Which of 15 crystals that contain carbon has an effective electron mass of 0.514 mₑ, within 0.050 mₑ? To answer this, we calculate the effective electron mass of one candidate after another with mBJ in VASP 6.6.1. The geometries were not optimized anew: they had been relaxed beforehand with PBEsol. Earlier calculations provide the minimum direct gap for every candidate. These values are collected below.

```
candidate    structure  minimum direct gap (eV)
ZnCdC2O6           R-3                    6.411
HfSiC2          P6_3mc                    1.767
Hf2CO6            C222                    6.708
SiC        zinc blende                    5.525
Si2CO6              C2                    8.728
ZrSiC2          P6_3mc                    1.199
Na2CO3            C2/m                    7.561
Si2SnC3          I-4m2                    2.557
SrCN2             R-3m                    5.586
SiC               P3m1                    3.871
Si2SnCO8          Immm                    3.902
ZrSiC2             R3m                    1.525
Si2SnCO8          Imm2                    3.962
TiSi4C5            R3m                    1.825
CO2           P6_3/mmc                    4.821
```

For crystals that contain carbon, earlier results indicate that the effective electron mass is mostly larger where the minimum direct gap is larger. The choice of candidate is guided accordingly.

For Si2SnCO8 (Imm2), the first candidate, the effective electron mass is found to be 0.404 mₑ. Since the value is too low, the next candidate should have a larger minimum direct gap. We choose CO2 (4.821 eV), which gives 0.530 mₑ. This crystal is therefore the one sought, and the search ends here.